Here I looked for the pressure that gives GeSe (rock salt) a volume per atom of 22.013 Å³, allowing a deviation of 0.030 Å³. All runs used r2SCAN in the unnamed plane-wave code. Since the calculations can only be done at 0, 0.5, 1 and 2 GPa, the question really comes down to which of these settings gets closest.

I started at 1 GPa, which gives 21.839 Å³. The current result is too low, and pressure lowers the volume per atom. Putting those two together, the next setting to try was 0 GPa. It gave 22.178 Å³.

A linear estimate from the last two runs suggests 0.49 GPa. I ran the nearest available setting, 0.5 GPa, and got 22.006 Å³. That is close enough to 22.013 Å³, so no further runs were needed.